**Finding a chosen Debye temperature among crystals of space group P4/mmm**

The aim is to find, among 14 crystals of space group P4/mmm, a crystal whose Debye temperature is 511.06 K, to within 10.00 K. Candidates are calculated one after the other using PBEsol in Quantum ESPRESSO.

The table below lists the mean nearest-neighbour distance of each candidate, taken from earlier calculations.

```
candidate  mean nearest-neighbour distance (Å)
YScSb2                                    2.99
NiRu                                      2.56
Ba2SeS                                    3.23
IrRu                                      2.68
TiNbPC                                    2.33
Rb2BrF                                    3.22
TiNb2Ru3                                  2.67
Ba2TeSe                                   3.38
KCu4S3                                    2.42
TiTaAl2                                   2.81
TiMo3                                     2.70
GeSnSe2                                   2.88
LiScPd2                                   2.72
RbCu4S3                                   2.43
```

For crystals of space group P4/mmm, earlier results point to a simple pattern: the mean nearest-neighbour distance and the Debye temperature tend to move in opposite directions. A larger mean nearest-neighbour distance mostly means a lower Debye temperature, and the choice follows from that.

The search starts with TiNbPC, which gives 665.48 K. That is above the target. Next comes TiMo3, with a larger mean nearest-neighbour distance of 2.70 Å, and it gives 400.49 K. From a straight line through the last two points, the target corresponds to a mean nearest-neighbour distance of roughly 2.55 Å. Among the remaining crystals, NiRu with 2.56 Å comes closest. It gives 505.00 K. This crystal is within the tolerance, and the search is complete.